### A search of crystals that contain silicon for a given minimum direct gap

The question to be answered is which of 10 crystals that contain silicon has a minimum direct gap of 1.845 eV, within 0.200 eV. The minimum direct gap is calculated for one candidate at a time with AM05 in SIESTA 5.4.2. The geometries were taken from an earlier relaxation carried out with LDA. Values of mean atomic mass, already available for all candidates, are listed here.

| candidate | mean atomic mass (u) |
|---|---|
| Y2Ni2SiTe (R3m) | 75.1 |
| Si3GeO8 (C2/m) | 23.7 |
| Si3Ge (C2/m) | 39.2 |
| Si3SnO8 (Cmmm) | 27.6 |
| Sc2Si2O7 (C2/m) | 23.5 |
| Si3SnO8 (C2/m) | 27.6 |
| HfSi3O8 (C2/m) | 32.6 |
| MgSiN2 (Pna2_1) | 20.1 |
| MgSiP2 (Pna2_1) | 28.6 |
| MgSiAs2 (Pna2_1) | 50.6 |

Among crystals that contain silicon, a higher mean atomic mass has mostly been found to go with a smaller minimum direct gap. The choice of candidates is guided accordingly. HfSi3O8 is calculated first. The result is 3.342 eV. This is too high, so a crystal with a higher mean atomic mass is taken next: MgSiAs2, whose mean atomic mass is 50.6 u. It gives 1.739 eV. The search is concluded here, as this crystal gives the required value.